At which shear strain between [11-20] and [1-100] does the minimum direct gap of MgTe (wurtzite) come to 3.976 eV, within 0.008 eV? We answered this with revPBE0 calculations in VASP. We took the structures from earlier relaxations with r2SCAN. Only 0, +1.5, +3 and +4.5 % are available as settings for the runs.

At +3 %, the result is 3.993 eV.
Since the result is too high, we tried 0 % to see the trend. It gives 4.061 eV.
The value moved away from the target. The next run, at +4.5 % on the other side, gives 3.953 eV.
The search ended without a setting that meets the tolerance. The results for the neighbouring settings +3 % and +4.5 % bracket the target of 3.976 eV, yet both miss it. +3 % comes closest, at 3.993 eV. A linear fit between the two points crosses the target at about +3.6 %.